### Screening films that contain beryllium by electron affinity

Candidates: 16 films that contain beryllium. Target electron affinity: 2.495 eV, within 0.090 eV. Method: HSE06@PBE in GPAW 26.7.0, one candidate at a time. These calculations start from structures relaxed with r2SCAN. The band gap of every candidate is known from earlier calculations. It is listed below.

| candidate | crystal structure | film | band gap (eV) |
|---|---|---|---|
| BeO(001) | P4_2/mnm | 10.8 Å | 7.11 |
| Zn2BeS3(11-20) | P3m1 | 3.7 Å | 4.57 |
| ZnBeCdSe3(11-20) | P3m1 | 4.0 Å | 3.44 |
| MgBeHgS3(11-20) | P3m1 | 3.9 Å | 3.49 |
| BeF2(0001) | P3_121 | 5.2 Å | 9.54 |
| MgBe2As2(11-20) | P-3m1 | 7.5 Å | 1.73 |
| BeSiAs2(110) | I-42d | 15.1 Å | 1.04 |
| BeCd4Te3Se2(010) | Cm | 6.5 Å | 2.34 |
| CaBe2As2(11-20) | P-3m1 | 7.7 Å | 2.10 |
| BeSe(110) | zinc blende | 20.1 Å | 3.18 |
| Zn2BeTeS2(010) | Imm2 | 5.9 Å | 1.75 |
| BeS(10-10) | wurtzite | 17.7 Å | 4.53 |
| BeCdSn2P4(100) | I-4 | 11.3 Å | 1.49 |
| ZnBeHgTe3(010) | Cm | 4.3 Å | 2.70 |
| Na2Be2O3(001) | P2_1/c | 7.4 Å | 4.53 |
| Zn2BeSeS2(11-20) | P3m1 | 5.6 Å | 3.22 |

The choice is guided by earlier results for films that contain beryllium. There, a larger band gap usually means a smaller electron affinity.

The opening candidate, MgBeHgS3(11-20), yields 3.117 eV. The value lies above the target. A candidate with a larger band gap is needed. BeS(10-10), at 4.53 eV, gives 2.458 eV. This is the crystal sought. The search ends after two runs.